**Finding the pressure that gives TiWN2 (R-3m) a set Fermi velocity**

At which pressure does the Fermi velocity of TiWN2 (R-3m) come to 6.075 ×10⁵ m/s, within 0.006 ×10⁵ m/s? We find out with PBE in Quantum ESPRESSO. We restrict the search to the settings we can compute, which are 0, 1.5, 3 and 6 GPa.

Run one uses 0 GPa and yields 6.015 ×10⁵ m/s. With the first run placed at the extreme end of the range and its result too low, the search could only move in one direction. 3 GPa was therefore tried next, giving 6.079 ×10⁵ m/s. This is close enough. We end the search here.